This entry records a search for the share of Sn replaced by Si at which Li2SnF6 (P321) attains a lattice parameter c of 4.55 Å to within 0.01 Å, using PBEsol in the unnamed plane-wave code. For this question the available runs cover 0, 33.3, 66.7 and 100 % only.

A first calculation at 33.3 % returns 4.64 Å. Since the result is too high and one run cannot indicate the direction, 66.7 % is tried next, with the result 4.61 Å.

Since the target has not yet been reached, the search continues in the same direction to 100 %, where the result is 4.56 Å. This result lies within the tolerance, and the search ends.